SevenNet-0 calculations in SevenNet are run on 9 crystals of four elements, one at a time, until one shows a longitudinal speed of sound of 7.0 km/s within 0.1 km/s.

The table lists the known mean atomic mass of every candidate.

| candidate | structure | mean atomic mass (u) |
|---|---|---|
| BaSrZr2O6 | Fm-3m | 50.3 |
| Zr3Ni2RuSi3 | P3m1 | 64.0 |
| Fe3Co4Ni4Pt | Pmm2 | 69.4 |
| ScAlIn2N4 | Cmmm | 44.7 |
| AlGaSbAs | R3m | 73.3 |
| ZrHf3W2N6 | R3 | 89.9 |
| Ti2TaVO8 | P1 | 38.0 |
| BaSnSO2 | P4/mmm | 64.0 |
| Ga3InAs2P2 | Fmm2 | 67.0 |

Among crystals of four elements, a higher mean atomic mass has mostly gone with a lower longitudinal speed of sound in earlier results, and the search uses this.

The search starts with BaSnSO2, which yields 5.5 km/s. To raise the value, the next choice has a lower mean atomic mass: ScAlIn2N4, with 44.7 u, giving 6.8 km/s. A straight line through the last two results puts the target at a mean atomic mass of about 41.7 u. Of the remaining candidates, Ti2TaVO8 comes nearest (38.0 u) and gives 7.1 km/s. This is the crystal the search was looking for. It took three runs.